We want the volume per atom of Ca4LiGaAs4 (Cm) to be 24.937 Å³, within 0.010 Å³. The question is which strain along [001] under uniaxial stress gives this. Calculations with PET-OMat-S in UPET 0.3.1 answer it. The runs can be done at 0, +0.8, +1.6 and +2.4 %. No other settings are possible.

The first setting is 0 %. The value there is 24.642 Å³. We have a value that is too low. It is known that stretching a crystal usually gives it more volume. This points to +1.6 % as the next setting. That run gives 24.836 Å³. By a linear estimate, the target is reached at about +2.43 %. We take +2.4 %, the nearest setting. The run gives 24.938 Å³. This value is close enough to the target of 24.937 Å³. The search stops here.